Calculations with GFN1-xTB in tblite were used to find at which biaxial strain in the (0001) plane the volume per atom of AlGa2As3 (P3m1) came to 22.814 Å³, within 0.060 Å³. Only the settings -1.2, 0, +1.2 and +2.4 % were open to calculation.

The run at +2.4 % came first and gave 24.075 Å³.

+1.2 % was tried next and gave 23.635 Å³. It had been chosen because the value was too high and because stretching a crystal usually gives it more volume.

The straight line through the two most recent results crossed the target near -1.0 %. At -1.2 %, the nearest available setting, the result was 22.796 Å³.

The target of 22.814 Å³ was thereby met within the tolerance, and the search ended after three runs.